We look for the biaxial strain in the (001) plane at which SrTiO3 (I4/mcm) has a volume per atom of 11.95 Å³. A difference of 0.03 Å³ is allowed. The runs use PBE in CP2K 2026.2. The choice is limited to -3.6, -2.4, -1.2 and 0 %. A run at a setting in between is not possible.

The first setting is 0 %. It gives 12.30 Å³. The last run gives a value that is too high. The next setting follows from the fact that stretching a crystal usually gives it more volume. It is -2.4 %, and it gives 11.94 Å³. That is within the tolerance, so the search stops here.